For 11 crystals of three elements, the maximum zone-centre phonon frequency without LO shift is computed candidate by candidate with PBEsol in VASP until one reaches 288 cm⁻¹ within 30 cm⁻¹. Previously calculated mean nearest-neighbour distances for all candidates are as follows.

| candidate | structure | mean nearest-neighbour distance (Å) |
|---|---|---|
| ZnPd2Bi | Heusler | 2.82 |
| SiGeO4 | I-4m2 | 1.80 |
| ZnIn2Se4 | I-4 | 2.50 |
| BaZn2P2 | I4/mmm | 2.64 |
| MgSiP2 | Pna2_1 | 2.31 |
| Al5AsP4 | Imm2 | 2.38 |
| ScNi2Ge2 | I4/mmm | 2.44 |
| LiAsO3 | R-3c | 1.75 |
| TiNb3N4 | Pm-3m | 2.17 |
| MgSiSb2 | I-42d | 2.64 |
| Hf3TiO8 | P-4m2 | 2.02 |

For crystals of three elements, a lower maximum zone-centre phonon frequency without LO shift is mostly found together with a larger mean nearest-neighbour distance, according to earlier results. Candidates are chosen accordingly.

For ZnIn2Se4, the first candidate, the calculated maximum zone-centre phonon frequency without LO shift is 216 cm⁻¹. The last value lies below the target. Moving to a smaller mean nearest-neighbour distance, ScNi2Ge2 (2.44 Å) is calculated, and 285 cm⁻¹ is obtained. This crystal meets the criterion. The search ends after two runs.